The minimum direct gap of GaCl2 (Pnna) should reach 4.681 eV within 0.010 eV. The biaxial strain in the (001) plane is varied to find the point. Method: HSE06@PBE, program: GPAW. The crystal structures were relaxed beforehand with PBEsol. The choice is limited to -1.5, 0, +1.5 and +3 %. Runs at other settings are not possible.

The search starts at 0 %, which gives 4.586 eV. Below target. With one point the trend is unknown, so -1.5 % is tried next. Result: 4.488 eV. A straight line through the last two runs reaches the target at about +1.5 %. The nearest available setting is +1.5 %. It gives 4.683 eV. This is within the tolerance. The search ends here.